## Finding a crystal with a target band gap among crystals with the spinel structure that contain oxygen

Using VASP 6.6.1 at the HSE06 level, I search 9 crystals with the spinel structure that contain oxygen for a band gap of 5.09 eV, with a tolerance of 0.10 eV, calculating one candidate at a time. Earlier calculations give the mean nearest-neighbour distance for each candidate, as summarised below.

```
candidate,mean nearest-neighbour distance (Å)
MgIn2O4,2.07
Au2MoO4,1.99
Li2MoO4,1.87
In2CdO4,2.19
MgAl2O4,1.92
CaIn2O4,2.20
K2MoO4,2.05
Ag2WO4,1.99
Ag2MoO4,1.98
```

Earlier results for crystals with the spinel structure that contain oxygen show that those with a larger mean nearest-neighbour distance mostly have a smaller band gap. I use this trend to guide the choice of the next candidate. A first calculation for K2MoO4 yields 6.27 eV. Too high. A crystal with a larger mean nearest-neighbour distance comes next, namely In2CdO4 at 2.19 Å, which gives 2.52 eV. A linear estimate from the last two points gives a mean nearest-neighbour distance of about 2.09 Å. I therefore calculate MgIn2O4, with 2.07 Å the closest remaining, and get 3.56 eV. I conclude the search after three runs without finding the wanted crystal. The search rule, together with the computed values, places the required mean nearest-neighbour distance between 2.05 Å and 2.07 Å, and none of the candidates not yet tried lies there. Of all results, the value for K2MoO4, 6.27 eV, came closest.